Using PBE in CP2K 2026.2, I searched for the strain along [001] under uniaxial stress at which TiNbN2 (P4/mmm) has a density of 6.75 g/cm³, within 0.01 g/cm³. Settings other than -1.6, -0.8, 0, +0.8 and +1.6 % could not be run, so only those values are covered.

At 0 %, the first calculation comes out at 6.79 g/cm³.

Given that stretching a crystal usually lowers its density and that the result is too high, +1.6 % is next. That run returned 6.72 g/cm³.

Drawing a straight line through the last two points puts the target near +0.91 %. At +0.8 %, the closest setting available, the result is 6.76 g/cm³.

That matches 6.75 g/cm³ within tolerance, so the search is done.